Task: search 11 crystals of space group R3 for a band gap of 5.96 eV within 0.20 eV, running LAK in VASP for one candidate at a time. The geometries come from an earlier relaxation with another method, PBEsol.

The table below lists the mean atomic mass of each candidate, known in advance.

```
candidate    mean atomic mass (u)
Y3Sc2In3O12                 44.65
Cr2InCuSe6                  75.62
LiHfTiBiO6                  53.83
NbCr2AlSe6                  69.77
Li7BiO6                     25.25
Sc2AlInSe6                  70.55
Ti2CoNiO6                   30.94
ScAl3O6                     22.19
Mg2SiSnO6                   29.14
LuYAl2O6                    41.38
Mn3SeO6                     33.98
```

Use the trend found earlier for crystals of space group R3: a higher mean atomic mass mostly means a smaller band gap.

Candidate 1 is Ti2CoNiO6, which gives 0.00 eV.

Since the value is too low, Li7BiO6 follows, its mean atomic mass being lower at 25.25 u. It yields 2.81 eV.

This is too low, so a crystal with a lower mean atomic mass comes next: ScAl3O6, with a mean atomic mass of 22.19 u. It gives 6.03 eV.

So ScAl3O6 is the crystal sought: 6.03 eV, found after three runs.